The question here is at which pressure the lattice parameter c of GePb2C2 (R3m) comes within 0.100 Å of 50.940 Å. I answered it with rVV10 calculations in the unnamed code. I can only run the calculation at the following settings: 0, 1.5, 3 and 6 GPa.

My first run was at 0 GPa, and the result is 51.369 Å. So far the value is too high. Since pressure usually shortens the lattice parameters, I moved to 3 GPa, which gives 50.513 Å. A straight line through the last two runs reaches the target at about 1.5 GPa. The nearest setting available is 1.5 GPa, which gives 50.905 Å. This is within the tolerance, so I ended the search here.